Finding the biaxial strain in the (100) plane that gives BiI (C2/m) a chosen minimum direct gap

At which biaxial strain in the (100) plane does the minimum direct gap of BiI (C2/m) come to 0.82 eV, within 0.02 eV? We answer this with r2SCAN+D3(BJ) calculations in VASP. Only the following settings can be computed: 0, +1.2, +2.4 and +3.6 %.

The first run is at 0 %. It gives 0.98 eV. An extreme setting was tried first. The value there is too high. Only one direction is left open. Setting +2.4 % is run next. It yields 0.68 eV. From the last two runs, a straight line gives about +1.3 %. We take +1.2 %, the nearest setting. It returns 0.82 eV. That lies within the tolerance. The search took three runs.